To find a crystal with a volume per atom of 11.15 Å³ within 0.60 Å³ among 10 crystals of space group I4/mmm, candidates are calculated one after another with PET-OMat-S in UPET.

Known values of mean atomic mass for the candidates are as follows.

```
candidate  mean atomic mass (u)
BaPd2As2                  100.0
CaMnSb2                    84.6
TiGa5Cu2                   65.4
CaGe2                      61.8
Co2Si                      48.7
CePd2P2                    83.0
Ti2Cd                      69.4
Hf2Pd                     154.5
Pb4TeSe2S                 143.3
Ta2MoC3                    82.3
```

Within crystals of space group I4/mmm, those with a higher mean atomic mass have mostly shown a larger volume per atom in earlier results, and the selection follows this rule.

1. The search opens with BaPd2As2, at 21.63 Å³.
2. The next candidate, Co2Si, has a lower mean atomic mass of 48.7 u, chosen because the last result was too high. Its result is 10.70 Å³.

This is the crystal sought, and the search ends.